# Finding a crystal with a target density of states near the Fermi level among films with (110) faces

This section identifies a crystal among 13 films with (110) faces whose density of states near the Fermi level equals 1.20 states/eV per atom within 0.04 states/eV per atom. Each candidate is calculated in turn with r2SCAN in the unnamed code. The following table collects the mean nearest-neighbour distance of each candidate as obtained in earlier calculations.

```
candidate          crystal structure                     film  mean nearest-neighbour distance (Å)
Al6Ni5Ru5Si4(110)                  –  10 Å, Si at the surface                               2.4630
ThS(110)                   rock salt                   10.0 Å                               2.8300
NiW(110)                      P4/mmm                    7.5 Å                               2.5238
Ra(110)                          bcc                    7.2 Å                               4.4438
TiAl(110)                     P4/mmm                   16.0 Å                               2.7935
NbO(110)                           –   8 Å, Nb at the surface                               2.0615
Al2RhRu(110)                  P4/mmm                    8.4 Å                               2.5482
MnAl2Ni(110)                  P4/mmm                    7.9 Å                               2.4684
TiNbC2(110)                   P4/mmm                   11.0 Å                               2.1326
PdPt2(110)                    I4/mmm                    5.9 Å                               2.7248
NbC(110)                   rock salt                    9.4 Å                               2.1631
TiVC2(110)                    P4/mmm                    4.2 Å                               2.0481
Al2CuIr(110)                    Cmme                    4.3 Å                               2.4887
```

In earlier results for films with (110) faces, crystals with a larger mean nearest-neighbour distance mostly show a higher density of states near the Fermi level. The search relies on this trend.

For TiAl(110), the first candidate, the calculation gives 0.90 states/eV per atom. A larger mean nearest-neighbour distance should raise the result, so we calculate ThS(110), with 2.8300 Å, and find 0.88 states/eV per atom. Contrary to the rule of thumb, ThS(110) takes the value further from the target. The mean nearest-neighbour distance evidently does not decide the outcome alone, and the search goes on. To bring the value up, we move to Ra(110), which has a larger mean nearest-neighbour distance (4.4438 Å). Its result is 1.20 states/eV per atom. The calculation for Ra(110) gives 1.20 states/eV per atom and thus meets the target.